At what thickness of a film with (010) faces does the electron affinity of Cd3HgSe2S2 (Cm) reach 4.529 eV, within 0.030 eV? Calculations with PBE+D3 in CP2K answer this. All calculations start from structures that had been relaxed with PBE. No setting other than 4.3, 6.5, 8.6 and 10.8 Å is open for a run.

At 6.5 Å, the first result is 4.226 eV. The result is too low. With only one point, the direction is unknown. A second run at 10.8 Å gives 4.523 eV. That is within the allowed distance from 4.529 eV. The search is complete.